Mean nearest-neighbour distance of GdYN2 (P-6m2) as a function of pressure

The workflow varies the pressure for GdYN2 (P-6m2). It stops when the calculated mean nearest-neighbour distance is within 0.01 Å of 2.30 Å. All runs use AM05+U in VASP. Only the settings 0, 5, 10 and 15 GPa are available for runs.

Run one uses 15 GPa. It yields 2.25 Å. The value so far is too low. Since pressure usually brings the atoms closer together, the next setting is taken from the side this points to. That setting is 10 GPa. It gives 2.27 Å. The last step fell short. The search continues past it, at 5 GPa. The calculation gives 2.30 Å. This value lies within the tolerance. The search is complete after three runs.